Ionisation energy of SiGe3 (P3m1) and the thickness of a hydrogen-capped film with (11-20) faces required for a given value

Calculations with LDA in CP2K are carried out at several values of the thickness of a hydrogen-capped film with (11-20) faces until the ionisation energy of SiGe3 (P3m1) lies within 0.1 eV of 4.1 eV. The crystal structures had previously been relaxed with PBEsol. The available runs are limited to the settings 5.9, 7.9, 9.9 and 11.9 Å.

At 9.9 Å, the starting point, the result is 4.3 eV. With the value too high and only one run available, the direction is unknown, and a second run at 7.9 Å returns 4.5 eV. Since the last step made matters worse, the setting is moved the other way, to 11.9 Å, where the result is 4.1 eV. That result lies within the tolerance, and the search is complete.